Goal: find the share of Ge replaced by Si at which the lattice parameter a of Ge (R-3) reaches 9.7426 Å, within 0.0300 Å. Calculations with MACE-MPA-0 in MACE 0.3.16 answer this. Calculations are available at 0, 12.5, 50 and 87.5 % and at no other settings.

At 87.5 % the result is 9.5102 Å.

Since the first run was at the end of the range and already came out too low, the search can move in one direction only. 12.5 % gives 9.9106 Å.

By a straight line through the last two points, the target lies at about 44 %. The run at 50 %, the closest setting available, gives 9.7422 Å.

The search ends with this run, as the result lies within the tolerance.

Table of these runs, chronological:

```
share replaced (%)   a (Å)
87.5                9.5102
12.5                9.9106
50                  9.7422
```